### Adjusting strain along [001] under uniaxial stress to reach a set volume per atom for WS2 (P2_1/c)

Objective: a volume per atom of 16.60 Å³ ± 0.02 Å³ for WS2 (P2_1/c), reached by adjusting the strain along [001] under uniaxial stress. Method: PET-OMAD-S, run in UPET. The available settings are limited to -3, -2, -1 and 0 %, and no runs are possible in between.

The first run, at 0 %, gives 16.72 Å³. The result so far is too high, and stretching a crystal usually gives it more volume. On that basis the search continues with −2 %, which returns 16.46 Å³. The last two runs, joined by a straight line, point to roughly −0.9 %. Run at −1 %: 16.59 Å³. The search ends here, since the result is close enough to the target. Total: three runs.